**Search among crystals of space group Cmmm that contain nickel for a specified net spin moment per atom**

A net spin moment per atom of 2.003 μB, within 0.070 μB, was sought among 10 crystals of space group Cmmm that contain nickel by calculating one candidate at a time with PBEsol in GPAW 26.7.0.

The volume per atom of each candidate, as known from earlier calculations, is listed in the following table.

```
candidate   volume per atom (Å³)
Fe3Ni                       11.0
Ni3Pd                       11.6
Fe3Co2Ni                    11.1
Ni3Pt                       11.8
Co2NiRh                     11.4
Co2NiPt                     11.8
BaNi3O4                     14.4
MnAl4NiRu2                  12.8
Fe2Ni2N                     10.0
Fe2NiPt                     12.3
```

In the search, use was made of the tendency, seen in earlier results for crystals of space group Cmmm that contain nickel, of a larger volume per atom to go mostly with a smaller net spin moment per atom.

The first candidate is BaNi3O4, whose net spin moment per atom was calculated as 0.211 μB. Too low a result led to the choice of a crystal with a smaller volume per atom, namely Fe3Co2Ni (11.1 Å³), which yielded 2.012 μB. Since the result corresponds to the target of 2.003 μB, this crystal was taken as the one sought.